The aim here is to find, among 16 crystals that contain sodium, one with a density of 3.50 g/cm³ to within 0.10 g/cm³. Each candidate is calculated in turn using PBEsol in VASP.

Each candidate's mean atomic mass is known in advance, as the following table shows.

| candidate | mean atomic mass (u) |
|---|---|
| NaLaZr2O6 (Pmma) | 44.0 |
| Na4LiF5 (R-3m) | 19.4 |
| NaSb3H2O9 (P-1) | 35.6 |
| NaZn3 (Cu3Au type) | 54.8 |
| Na2SnAsCO7 (P2_1/m) | 30.3 |
| NaCSN (Pbcm) | 20.3 |
| NaLi3H8N4 (I-4) | 6.7 |
| Na2LiF6 (P321) | 18.5 |
| Na3TeF (Pm-3m) | 43.1 |
| NaMgHI2 (P2/m) | 60.4 |
| Na5Sr2Bi3 (I4/mmm) | 91.7 |
| Cs5NaSe3 (P-62m) | 102.7 |
| Na2LiCuSe2 (P-6m2) | 45.7 |
| NaAgO (I4/mmm) | 49.0 |
| NaNb2AgO6 (R3) | 41.3 |
| NaBiSe2 (R3m) | 97.5 |

Among crystals that contain sodium, earlier results indicate that the mean atomic mass and the density tend to rise together. This is used to guide the choice.

Starting with Na4LiF5, the calculation gives 2.80 g/cm³. With the result below the target, we try NaSb3H2O9, whose mean atomic mass of 35.6 u is higher. Its result is 4.51 g/cm³. A linear estimate from the last two results points to a mean atomic mass near 26.0 u. The nearest remaining candidate is Na2SnAsCO7, at 30.3 u, which yields 3.47 g/cm³. This is the crystal we were looking for, so the search stops here.